# Biaxial strain in the (0001) plane as a handle on the mean nearest-neighbour distance of Al3SbAs2 (P3m1)

The goal is a mean nearest-neighbour distance of 2.502 Å, within 0.001 Å, for Al3SbAs2 (P3m1). The setting to adjust is the biaxial strain in the (0001) plane, and each run uses r2SCAN in VASP. The settings that can be run are -1, -0.5, 0, +0.5 and +1 %, and nothing in between.

Starting at 0 %, the result is 2.505 Å. So far the result is too high, and it is known that stretching a crystal usually moves its atoms apart. The search therefore continues with -0.5 % and obtains 2.501 Å. This result lies within the tolerance, and the search ends here. An interpolated setting for exactly 2.502 Å would be about -0.375 %.